## Search for the pressure that yields a specified minimum direct gap in MgF2 (rutile)

Runs at different values of the pressure were performed with PBEsol in Quantum ESPRESSO in order to bring the minimum direct gap of MgF2 (rutile) to 7.24 eV, within 0.02 eV. Only the settings 0, 2, 4 and 6 GPa could be sampled in the runs.

A first run at 0 GPa gives 6.88 eV. Since the value at the extreme setting used first was too low, the search was continued on the only remaining side, with 4 GPa. A value of 7.13 eV was obtained. The straight line through the two latest values crosses the target at roughly 5.8 GPa. Accordingly, 6 GPa is chosen as the nearest available setting, and 7.24 eV is obtained. Since the deviation from 7.24 eV is within the tolerance, this setting was accepted and the search was terminated after three runs.